# Target mean nearest-neighbour distance of Mg2SeS (R3m): scan in thickness of a film with (11-20) faces

Target: mean nearest-neighbour distance of Mg2SeS (R3m) equal to 2.426 Å (tolerance 0.001 Å). Varied: thickness of a film with (11-20) faces. Method: LDA, VASP 6.6.1. No runs are provided outside the set 6.1, 10.1, 14.2 and 18.2 Å.

Run 1: 6.1 Å, result 2.402 Å. 14.2 Å is run second. The first run used an extreme setting and gave too low a value, which leaves only settings on one side. The value for 14.2 Å is 2.426 Å. The result matches 2.426 Å within the tolerance. The search ends after two runs.